This search looks for the pressure at which the mean nearest-neighbour distance of Li2SiPb (P6_3/mmc) comes to 2.7652 Å, within 0.0030 Å, using PBEsol in GPAW. The search is limited to the settings 0, 0.5, 1 and 2 GPa.

The first run, at 2 GPa, gives 2.7362 Å.

The current result is too low, and pressure usually brings the atoms closer together. The next run therefore uses 1 GPa and yields 2.7661 Å. This lies within the tolerance of the target, so the search ends here.